Screening of films with (11-20) faces for a target ionisation energy

The aim of this search is to identify, among 11 films with (11-20) faces, one whose ionisation energy equals 4.343 eV to within 0.090 eV. Each candidate was calculated individually with GPAW 26.7.0 at the PBE level. Prior to these calculations, the geometries were optimised with PBEsol.

Earlier calculations provide the band gap for every candidate. These values are collected in the following table.

| candidate | crystal structure | film | band gap (eV) |
|---|---|---|---|
| ZnBeS2(11-20) | R3m | 9.0 Å | 2.7 |
| CdSiP2(11-20) | – | 8 Å, P at the surface | 0.5 |
| TiSiGeC(11-20) | P3m1 | 3.6 Å | 0.2 |
| Al4Ga2Sb3As3(11-20) | – | 9 Å, As at the surface | 0.8 |
| ZnHgS2(11-20) | P3m1 | 3.9 Å | 2.4 |
| Mg3P2(11-20) | P-3m1 | 10.3 Å | 0.9 |
| InN(11-20) | wurtzite | 5.3 Å | 0.4 |
| AlGaSbAs(11-20) | P3m1 | 8.4 Å | 1.2 |
| AuSbTe2(11-20) | R3m | 4.2 Å | 0.2 |
| Sr2SO(11-20) | R-3m | 7.8 Å | 2.3 |
| MgSiAs2(11-20) | – | 10 Å, As at the surface | 0.4 |

For films with (11-20) faces, earlier calculations indicate that the ionisation energy is mostly higher where the band gap is larger. This relation informed the order in which candidates were examined.

1. The first candidate is AuSbTe2(11-20), for which the ionisation energy comes out at 3.669 eV.
2. This is too low, so a crystal with a larger band gap was chosen next: Mg3P2(11-20), with a band gap of 0.9 eV. It gives 4.374 eV.

This crystal is therefore the one sought, and the search ends here.